Choice of pressure for a set lattice parameter c of ScFe5 (P6/mmm)

This entry seeks the pressure at which ScFe5 (P6/mmm) has a lattice parameter c of 3.9325 Å. A deviation of 0.0020 Å is accepted. The runs use PBE in VASP. Runs are available only at the following settings: 0, 2, 4 and 6 GPa.

Starting at 0 GPa gives a value of 3.9455 Å.

The result up to now is too high. The relevant fact is that pressure usually shortens the lattice parameters. This points toward 2 GPa. At 2 GPa the value is 3.9327 Å. This value counts as a match for the target of 3.9325 Å. The search ends here.